## Screening crystals that contain strontium to match a target formation energy

In this example we had 10 crystals that contain strontium and wanted to find one with a formation energy of -1.802 eV/atom, within 0.100 eV/atom. We calculated the formation energy with PBEsol in GPAW, one candidate at a time. The table below lists the mean atomic mass of each candidate, which was already known before the search.

| candidate | structure | mean atomic mass (u) |
|---|---|---|
| SrMgS2 | R-3m | 44 |
| SrYIr4C4 | F222 | 99 |
| Sr2HfPbO6 | Fm-3m | 66 |
| SrHfAl2O6 | I-42m | 42 |
| Sr2NbAlO6 | Fm-3m | 39 |
| SrCaSn | Pnma | 82 |
| SrZrRu6Si4 | P6/mmm | 75 |
| NaSr2TaS6 | Fm-3m | 57 |
| BaSr4O5 | Immm | 57 |
| SrCaZr2O6 | Imm2 | 41 |

We used a trend seen in earlier results for crystals that contain strontium: those with a higher mean atomic mass mostly had a higher formation energy. This guided which candidate we picked.

The search started with NaSr2TaS6. The calculation gave -1.104 eV/atom.

The result was above the target. We therefore picked SrMgS2, with a lower mean atomic mass of 44 u, and got -1.787 eV/atom.

Since this matched the target of -1.802 eV/atom closely enough, we had found the crystal we wanted.